**Adjusting biaxial strain in the (001) plane to reach a set density for Ge2TeS (Cm)**

At which biaxial strain in the (001) plane does the density of Ge2TeS (Cm) reach 5.23 g/cm³, within 0.01 g/cm³? This is answered with r2SCAN calculations in VASP. Calculations can be carried out only at the following settings: -2, -1, 0, +1 and +2 %.

At 0 %, the first run gives 5.11 g/cm³.

So far the result is too low, and stretching a crystal usually lowers its density. This points to −2 % as the next setting, which yields 5.23 g/cm³. Here the result falls within the tolerance, which concludes the search.